Screening point defects in crystals that contain beryllium for a target maximum gap near the Fermi level

Our task is to find, among 8 point defects in crystals that contain beryllium, a crystal whose maximum gap near the Fermi level is 7.440 eV, within 0.100 eV. Each candidate is calculated in turn with PBE, using the unnamed plane-wave code. The change in volume per atom of each candidate is known from earlier calculations and is listed below.

| candidate | crystal structure | defect | change in volume (%) |
|---|---|---|---|
| BeCdTeSe | P3m1 | I-doped, cell of 36 atoms | 2.12 |
| MgBe3O4 | I-42m | Cu-doped, cell of 64 atoms | -0.08 |
| BeCdSn2P4 | I-4 | In-doped, cell of 32 atoms | -0.16 |
| Ca2Be4As3P | Cm | Te-doped, cell of 50 atoms | 1.13 |
| BeF2 | P3_121 | 16.7% Li | 11.72 |
| Zn3Be2Te3Se2 | R3m | P-doped, cell of 30 atoms | -3.24 |
| BaBe3O4 | P-62c | Cl-doped, cell of 64 atoms | 2.66 |
| Be2Al3GaO8 | Pm | Si-doped, cell of 42 atoms | -0.09 |

A useful guide comes from earlier results for point defects in crystals that contain beryllium. Those with a larger change in volume per atom mostly have a larger maximum gap near the Fermi level, so we pick candidates with this in mind.

Starting with I-doped BeCdTeSe, we obtain 1.151 eV. This is too low, so we turn to a crystal with a larger change in volume per atom: BeF2 with 16.7% Li, whose change in volume per atom is 11.72 %. It gives 7.470 eV. That is close enough to the target of 7.440 eV, so this crystal is our answer.